Crystals of three elements with a given maximum zone-centre phonon frequency without LO shift

Which of 11 crystals of three elements has a maximum zone-centre phonon frequency without LO shift of 737.2 cm⁻¹, within 20.0 cm⁻¹? The maximum zone-centre phonon frequency without LO shift is calculated with MACE-MPA-0+D3(BJ) in MACE, one candidate at a time.

Earlier calculations give the bulk modulus of each candidate, listed below.

| candidate | structure | bulk modulus (GPa) |
|---|---|---|
| Al7Sb3As4 | R3m | 73.2 |
| Zr3GeO8 | C2/m | 187.7 |
| CsZnCl3 | cubic perovskite | 40.8 |
| Ce3TiO8 | C2/m | 203.5 |
| NbAsO4 | P-1 | 49.8 |
| LiAgCl2 | P4/mmm | 40.0 |
| MgGeO3 | R-3c | 114.5 |
| NaBiO3 | R3c | 99.5 |
| Al3PN2 | Imm2 | 153.7 |
| Zr3Se4S2 | C2/m | 36.6 |
| Zr2Hf3Se10 | P-3m1 | 30.6 |

Earlier results for crystals of three elements show that those with a higher bulk modulus mostly have a higher maximum zone-centre phonon frequency without LO shift. This trend guides the choice of candidates, and it applies only to crystals of three elements. First candidate: NaBiO3, giving 670.9 cm⁻¹. Below target, so a higher bulk modulus is needed. MgGeO3, at 114.5 GPa, gives 747.5 cm⁻¹. With this result the crystal meets the target of 737.2 cm⁻¹, after two runs in all.